The goal is a uniaxial stress of 1.7 GPa for GaIn5P6 (P3m1), with a tolerance of 0.2 GPa. We vary the strain along [0001] under uniaxial stress and calculate each case with PBEsol in VASP. Only a fixed set of settings can be run: -1.5, -0.75, +0.75 and +1.5 %.

We start at +0.75 %. The result is 0.9 GPa. Here the result is too low. Since more stretching needs more tensile stress, we can tell where to look rather than guess. The next run uses +1.5 %, and it yields 1.7 GPa. This is within the tolerance of the target, so the search ends after two runs.